The goal is a lattice parameter c of 8.684 Å for SiGeO4 (C2/m), within 0.004 Å. We look for the pressure that gives it. The runs use MACE-MPA-0 in MACE 0.3.16. Nothing between the listed points is computed. The available settings are 0, 1.5, 3 and 6 GPa.

Start with 0 GPa. The value comes out at 8.728 Å.

The value came out too high. What we know is that pressure usually shortens the lattice parameters. So 1.5 GPa is the sensible next step. It gives 8.705 Å.

From a straight line through the last two runs, the target sits at roughly 2.9 GPa. Running at 3 GPa, the closest option, gives 8.684 Å.

That result falls inside the tolerance. The search ends here, with three runs in total.

All the runs are collected in the table that follows. The order is the order in which they were made.

| pressure (GPa) | c (Å) |
|---|---|
| 0 | 8.728 |
| 1.5 | 8.705 |
| 3 | 8.684 |